# Matching a wanted Fermi velocity across crystals that contain molybdenum

Which of 15 crystals that contain molybdenum has a Fermi velocity of 4.541 ×10⁵ m/s, within 0.200 ×10⁵ m/s? We calculate the Fermi velocity for one candidate at a time, with PBEsol in VASP 6.6.1. We take the structures as relaxed with PBE.

The mean atomic mass needs no new calculation. The table shows it for each candidate.

```
candidate,structure,mean atomic mass (u)
ZrW2Mo,P2/m,138.71
TiMoC,P3m1,51.94
WMo,Imma,139.90
MoGe2,I4/mmm,80.40
HfMoN2,P-6m2,75.61
WMo3,R-3m,117.92
CoNiMo2,Pmmm,77.38
TiMo2,Fmmm,79.92
MoP,WC type,63.46
NbCoRuMo,Pmmm,87.21
ZrMoN2,P-3m1,53.80
NbW2Mo,Imm2,139.13
Co2NiMo,Pmm2,68.13
TaMoN2,P-3m1,76.23
TiRe2Mo,Heusler,129.06
```

We draw on earlier results for crystals that contain molybdenum. In these, a higher mean atomic mass mostly means a higher Fermi velocity. That steers the choice. ZrMoN2 goes first. It gives 3.497 ×10⁵ m/s. This is too low. So we pick a crystal with a higher mean atomic mass: HfMoN2, with 75.61 u. It gives 4.519 ×10⁵ m/s. That matches the target of 4.541 ×10⁵ m/s, and we stop here after two runs.